To find the pressure giving MgH2 (rutile) a lattice parameter c of 2.93 Å (tolerance 0.01 Å), a series of PBE calculations was carried out in GPAW. Results can only be obtained for 0, 4, 8 and 16 GPa.

Starting at 0 GPa, the result is 3.01 Å. At this stage the result is too high. It is known that pressure usually shortens the lattice parameters, so the search moved to 8 GPa, which gave 2.93 Å. The result is within the tolerance, and no further runs are needed.